### Searching crystals that contain aluminium for a desired Young's modulus

Using PET-OMat-S in UPET 0.3.1, we went through 13 crystals that contain aluminium one candidate at a time, looking for one with a Young's modulus of 89.6 GPa, within 8.0 GPa.

Earlier calculations give the volume per atom for every candidate, as summarised in the following table.

| candidate | structure | volume per atom (Å³) |
|---|---|---|
| Al5Ga2InAs2P6 | P1 | 22.155 |
| TiTaAl6 | C2/m | 15.915 |
| Al8CoNiRh2Ru4 | Cmmm | 13.179 |
| AlGa3SbAsP2 | Pm | 23.590 |
| La3MnAl2O9 | P4/mmm | 11.444 |
| AlIn5Sb3As3 | P3m1 | 31.914 |
| Al4GaB7N12 | P3m1 | 7.962 |
| Al4SbAs3 | Pm-3m | 20.150 |
| Al3In2Sb3As2 | Cm | 29.530 |
| AlCoCu | Imma | 12.648 |
| Nb3Al5 | P4/mmm | 16.590 |
| Y4Sc3AlN8 | P2/m | 12.773 |
| Al2Ga3Sb2P3 | R3m | 24.379 |

Earlier work on crystals that contain aluminium shows that their volume per atom and Young's modulus mostly move in opposite directions: a larger volume per atom tends to mean a lower Young's modulus. This informs our choice.

The search starts with Nb3Al5, which gives 156.5 GPa. The result exceeds the target, which points to a larger volume per atom. We therefore take Al5Ga2InAs2P6 (22.155 Å³) and obtain 104.9 GPa. A linear estimate from the two latest results points to a volume per atom around 23.805 Å³, and AlGa3SbAsP2 (23.590 Å³) is the nearest candidate still left. It gives 94.9 GPa. That result lies within the tolerance, which makes this crystal the one sought. The search took three runs in total.